Among 11 crystals that contain barium, one with a band gap of 2.364 eV, within 0.100 eV, is sought. The band gap is calculated for one candidate after another with HSE06 in VASP. Structures relaxed previously with LDA were used for these calculations.

Each candidate is listed below with its mean atomic mass, known in advance.

```
candidate          structure  mean atomic mass (u)
Ba6GeSnO2             P4/mmm                104.73
BaCaPt3O8                R3m                 68.51
BaTiO3      cubic perovskite                 46.64
BaTiV2O8               I-4m2                 34.59
Ba2HfPbO6             P4/mmm                 75.63
BaTiO3                   R3m                 46.64
Ba6ZrSnO2             P4/mmm                106.59
Ba6SnPbO2             P4/mmm                118.19
BaSrPb2O6             P4/mmm                 73.53
Ba2Si2SnO8              P4bm                 44.43
Ba6PtSnO2             P4/mmm                116.98
```

Among crystals that contain barium, a smaller band gap is mostly seen where the mean atomic mass is higher, according to earlier results. This guides the selection.

As the first candidate, BaSrPb2O6 is calculated, and its band gap comes out as 0.000 eV. As the value is too low, BaTiV2O8 is calculated next, its mean atomic mass being lower at 34.59 u. The result is 2.902 eV. Linear estimation from the last two results gives a mean atomic mass of about 41.81 u. The nearest remaining candidate, Ba2Si2SnO8 (44.43 u), is calculated and gives 4.778 eV. With Ba2Si2SnO8, the search moves away from the target despite the rule of thumb, indicating that the mean atomic mass is not all that counts. Further candidates are considered. Since the target has been exceeded, BaCaPt3O8 is chosen for its higher mean atomic mass of 68.51 u, and it gives 2.300 eV. The target is met by this crystal, so no further candidates are examined.